## Target substitution energy: a search across mercury-doped crystals

Among 11 mercury-doped crystals, I searched for one whose substitution energy equals 1.422 eV to within 0.200 eV, using SevenNet-0+D3(BJ) calculations in SevenNet, one candidate at a time.

Each candidate's distance to the site's neighbours was already available from earlier calculations. I list them here.

```
candidate   crystal structure                      defect  mean distance to neighbours (Å)
ScIn3N4                 Pm-3m  Hg-doped, cell of 32 atoms                            2.483
GaSe                      R3m  Hg-doped, cell of 28 atoms                            2.654
Ga4TeSe3                 P3m1  Hg-doped, cell of 32 atoms                            2.771
Al2Ga3InN6              P-4m2  Hg-doped, cell of 48 atoms                            2.213
AlBiO3                    R3c  Hg-doped, cell of 40 atoms                            2.296
ZnCd3Se4                P-43m  Hg-doped, cell of 32 atoms                            2.677
Al4GaSb5                 Imm2  Hg-doped, cell of 30 atoms                            2.784
Sc4AlN5                  R-3m  Hg-doped, cell of 40 atoms                            2.308
GaInAs2                  Amm2  Hg-doped, cell of 32 atoms                            2.615
InAlSb2                   R3m  Hg-doped, cell of 28 atoms                            2.811
GaP                  wurtzite  Hg-doped, cell of 36 atoms                            2.503
```

For mercury-doped crystals, earlier calculations show that the substitution energy mostly falls as the distance to the site's neighbours rises: a larger distance to the site's neighbours usually comes with a lower substitution energy. This guided my choice. For the first candidate, Hg-doped Al2Ga3InN6, the calculation gives 2.639 eV. Because this is too high, I picked Hg-doped Sc4AlN5 next, with a larger distance to the site's neighbours (2.308 Å). The calculation yields 6.089 eV. This does not follow the rule of thumb: Hg-doped Sc4AlN5 lies further from the target. The distance to the site's neighbours alone therefore does not decide the result, and I continued. Since the result exceeds the target, the next candidate has a larger distance to the site's neighbours. I took Hg-doped GaSe (2.654 Å) and obtained 1.138 eV. A straight line through the last two results puts the target at a distance to the site's neighbours of about 2.634 Å. Of the remaining candidates, Hg-doped GaInAs2 comes nearest (2.615 Å), and it gives 0.961 eV. Against the rule of thumb, Hg-doped GaInAs2 moved the result away from the target. The distance to the site's neighbours evidently does not determine the outcome alone, and the search continued. Since the result falls short of the target, the next candidate has a smaller distance to the site's neighbours. I took Hg-doped GaP (2.503 Å) and obtained 1.367 eV. With this result, the crystal meets the target value 1.422 eV, and no further candidates were needed.